For Bi2Sb2Te3S3 (Cm) we search for the share of Te replaced by Se that gives a band gap of 0.441 eV within 0.010 eV. Each run is an r2SCAN calculation in VASP 6.6.1. Before these calculations, all structures had been relaxed with PBE+D3(BJ). Only 0, 33.3, 66.7 and 100 % are available as settings for a run.

Starting point: 100 %, which gives 0.653 eV. With the first run at an end of the range and its value too high, there is just one side left to search. Next in line is 33.3 %, giving 0.497 eV. From the last two runs, a straight line predicts the target at roughly 9 %. The nearest setting on offer is 0 %. It yields 0.444 eV. This is close enough to the target of 0.441 eV, and the search stops after three runs.